The question is which of 12 crystals that contain zinc has a volume per atom of 11.03 Å³, to within 0.50 Å³. The volume per atom is calculated for one candidate at a time with PBEsol in Quantum ESPRESSO. The mean atomic mass is available for all the candidates, as follows.

<table>
<tr><th>candidate</th><th>structure</th><th>mean atomic mass (u)</th></tr>
<tr><td>ZnHg2Pd</td><td>Pmm2</td><td>143</td></tr>
<tr><td>Zn3BeS4</td><td>P3m1</td><td>42</td></tr>
<tr><td>CaZn3O4</td><td>P-43m</td><td>38</td></tr>
<tr><td>ZnCr2O4</td><td>I4_1/amd</td><td>33</td></tr>
<tr><td>Zn2TeS</td><td>P3m1</td><td>73</td></tr>
<tr><td>NbZn</td><td>P4/mmm</td><td>79</td></tr>
<tr><td>Zn2CdPb</td><td>F-43m</td><td>113</td></tr>
<tr><td>ZnSi2GeN4</td><td>I-4</td><td>31</td></tr>
<tr><td>Zn3CdTe3Se</td><td>P4/mmm</td><td>96</td></tr>
<tr><td>ZnBe3Te4</td><td>R3m</td><td>75</td></tr>
<tr><td>CaZn2O3</td><td>I4/mmm</td><td>36</td></tr>
<tr><td>ZnH2</td><td>rutile</td><td>22</td></tr>
</table>

Earlier results for crystals that contain zinc show that those with a higher mean atomic mass mostly have a larger volume per atom, which guides the choice here.

The first candidate is Zn2CdPb, and its volume per atom comes out as 20.86 Å³. Too high. Moving to a lower mean atomic mass, we try Zn3BeS4 (42 u), which gives 17.94 Å³. As the result is above the target, the next candidate should have a lower mean atomic mass. ZnH2, at 22 u, comes out at 8.37 Å³. A straight line through the last two results puts the target at a mean atomic mass of about 28 u. Of those left, ZnSi2GeN4 (31 u) is nearest, and it gives 11.18 Å³. This is the crystal we were looking for, so the search stops here.